We look for the share of Sr replaced by Ba at which SrZrO3 (Pnma) has a volume per atom of 14.682 Å³. A deviation of up to 0.050 Å³ is accepted. The calculations use PBE in VASP. The only settings that can be computed are 0, 25, 50, 75 and 100 %.

The first setting tried is 75 %. The calculation gives 14.876 Å³. The result is above the target. A single run gives no direction. So a second run follows at 100 %, and it gives 15.092 Å³. The last two runs define a straight line. That line meets the target at about 53 %. The next run is at the nearest available setting, 50 %, and gives 14.650 Å³. The target of 14.682 Å³ is met at 50 %, with 14.650 Å³.

Here is the complete list of runs described above. They appear in the order in which they were carried out.

| share replaced (%) | volume per atom (Å³) |
|---|---|
| 75 | 14.876 |
| 100 | 15.092 |
| 50 | 14.650 |